We want a crystal with a shear modulus of 173.08 GPa, give or take 9.00 GPa, from a set of 10 crystals of the WC type. Each candidate gets its own PBE calculation in VASP 6.6.1.

From earlier calculations, we already know the formation energy of every candidate. The table lists them.

| candidate | formation energy (eV/atom) |
|---|---|
| AgAu | −0.037 |
| InP | 0.170 |
| NiPd | 0.091 |
| MoP | −0.679 |
| NbN | −1.175 |
| TaN | −1.151 |
| VN | −1.185 |
| YTe | −1.301 |
| ZnCd | 0.095 |
| MoSb | 0.252 |

In earlier results for crystals of the WC type, the shear modulus was mostly lower where the formation energy was higher. This helps decide which candidate to try. Candidate one is NiPd, which gives 50.43 GPa. That is too low, so next is a crystal with a lower formation energy. This is MoP, at −0.679 eV/atom, and it gives 135.80 GPa. Drawing a straight line through the last two results, the target should lie near a formation energy of −1.015 eV/atom. The closest remaining candidate is TaN (−1.151 eV/atom), which gave 239.68 GPa. After three runs, nothing fits. Judging from the results and the search rule, the formation energy we need should lie between −1.151 eV/atom and −0.679 eV/atom, and no candidate left to try has a value there. Nearest was MoP, with 135.80 GPa.